Target: a band gap of 1.53 eV ± 0.10 eV, among 14 crystals that contain phosphorus. Each band gap is calculated individually with HSE06@PBE in GPAW 26.7.0. Structure relaxation was done earlier, with PBE.

The table below lists the known mean atomic mass for every candidate.

| candidate | structure | mean atomic mass (u) |
|---|---|---|
| Y3ZnTlAs2P2 | Cmm2 | 83 |
| Al3AsP2O12 | C2 | 23 |
| Ga3In3AsP5 | Cm | 65 |
| Al2InP3 | Imm2 | 44 |
| Ga4P3F3 | C2 | 43 |
| Al2GaBP4 | Pm | 32 |
| KSn3P3 | Pnma | 70 |
| In6AsP5 | C222 | 77 |
| AlGaIn3P5 | Cm | 60 |
| Li3PS4 | I-42m | 23 |
| Al4GaAs2P3 | Imm2 | 42 |
| Al3Ga3As5P | P3m1 | 58 |
| K4Li2AsP | Amm2 | 35 |
| Al4SbAsP2 | Cm | 46 |

Among crystals that contain phosphorus, a higher mean atomic mass has mostly gone with a smaller band gap in earlier results. The search uses this to pick candidates. The first candidate is In6AsP5, with a band gap of 0.86 eV. Below the target, so the search turns to a lower mean atomic mass. KSn3P3, at 70 u, yields 1.58 eV. This crystal matches the target of 1.53 eV, and the search ends after two runs.